# Searching crystals that contain sulfur for a target minimum direct gap

The task is to find, among 13 crystals that contain sulfur, one with a minimum direct gap of 1.04 eV, to within 0.08 eV. Each candidate is calculated separately with LDA in FLEUR. Before these calculations, the structures had been relaxed with another method, PBE.

The table below lists each candidate with its mean atomic mass, which is known in advance.

| candidate | mean atomic mass (u) |
|---|---|
| PbS (rock salt) | 120 |
| MgS (rock salt) | 28 |
| Ca2SeS (P-6m2) | 48 |
| HfS2 (Pa-3) | 81 |
| CdS (zinc blende) | 72 |
| KLaTeS (R3m) | 84 |
| Tl3SbS3 (R3m) | 119 |
| Al2CS (R3m) | 25 |
| Pb3SeS2 (P3m1) | 127 |
| HfPbSO2 (P4/mmm) | 90 |
| Cd3SeS2 (P3m1) | 80 |
| Be2TeS (P-4m2) | 44 |
| Zn2SeS (P-4m2) | 60 |

For crystals that contain sulfur, previous results suggest a simple guide: where the mean atomic mass is higher, the minimum direct gap is mostly smaller. The candidates are picked with this in mind.

For Be2TeS, the first candidate, the calculated minimum direct gap is 1.54 eV. That is too high, so the next candidate has a higher mean atomic mass: Zn2SeS, with 60 u. It gives 1.23 eV. The last two points, on a straight line, reach the target at a mean atomic mass near 70 u. The nearest candidate still untried is CdS (72 u), which gives 0.75 eV. After three runs, the search ends without a match. The results so far and the rule that guided the search place the wanted crystal at a mean atomic mass between 60 u and 72 u, yet none of the untried candidates falls in that range. The closest result was that of Zn2SeS, at 1.23 eV.